Searching crystals of two elements for a crystal with a chosen longitudinal speed of sound

Among 12 crystals of two elements, the search looks for one whose longitudinal speed of sound comes to 5.591 km/s, give or take 0.100 km/s, calculating candidates one by one with r2SCAN in the unnamed code. The table below lists the mean atomic mass of each candidate, which is already known.

```
candidate           mean atomic mass (u)
SiSn (zinc blende)                  73.4
MgO (rock salt)                     20.2
PdIr3 (Cu3Au type)                 170.8
IrRu (P4/mmm)                      146.6
AlP (rock salt)                     29.0
LaAl (CsCl type)                    82.9
InAs (zinc blende)                  94.9
SiGe7 (P3m1)                        67.1
Y2O3 (Pnma)                         45.2
Nb2Si (CdI2 type)                   71.3
Y2O3 (R-3c)                         45.2
CuIr (Pmmn)                        127.9
```

Among crystals of two elements, the mean atomic mass and the longitudinal speed of sound tend to move in opposite directions in earlier results, so a higher mean atomic mass points to a lower longitudinal speed of sound. This helps decide where to look.

The calculation begins with SiSn and returns 5.164 km/s. The value lies below the target. A lower mean atomic mass is needed, and SiGe7, with 67.1 u, gives 5.524 km/s. SiGe7 meets the target with 5.524 km/s, after two runs.